### Locating a crystal with a specified formation energy among crystals of four elements

Of 12 crystals of four elements, the aim was to identify one with a formation energy of -1.94 eV/atom, to within 0.10 eV/atom. The formation energy was obtained with MACE-MPA-0 in MACE, candidate by candidate. The table below lists the volume per atom of the candidates, as obtained in earlier calculations.

| candidate | structure | volume per atom (Å³) |
|---|---|---|
| Al4GaCuO8 | F-43m | 9.7 |
| RbMg4ScAs4 | P2/m | 24.2 |
| Zn2PdPtO4 | R-3m | 12.1 |
| CaGeBN | P4/nmm | 13.8 |
| Al2BSbAs2 | Imm2 | 21.7 |
| RbLiNb2O6 | R32 | 12.9 |
| ScCuSn2O6 | R3 | 12.5 |
| PbBiSbTe4 | I-4m2 | 36.1 |
| BaCaNb2O6 | P4/mmm | 13.7 |
| Al2GaB3N6 | P3m1 | 8.4 |
| Mg2HfTiO6 | Fm-3m | 12.4 |
| Mg2Zn3CdTe6 | P3m1 | 32.6 |

Among crystals of four elements, earlier results had shown that a larger volume per atom was mostly accompanied by a higher formation energy. I used this to choose the next candidate. The calculation for Mg2HfTiO6, the first candidate, gave -2.71 eV/atom. To bring the value up, the search moved to a larger volume per atom: Al2BSbAs2, with 21.7 Å³, gave -0.11 eV/atom. A linear estimate from the last two results put the target near a volume per atom of 15.2 Å³. The closest remaining candidate was CaGeBN (13.8 Å³), which gave -0.57 eV/atom. Since the result was too high, the next candidate was chosen with a smaller volume per atom. This was ScCuSn2O6 (12.5 Å³), which gave -1.98 eV/atom. This crystal met the target within the tolerance, which concluded the search after four runs.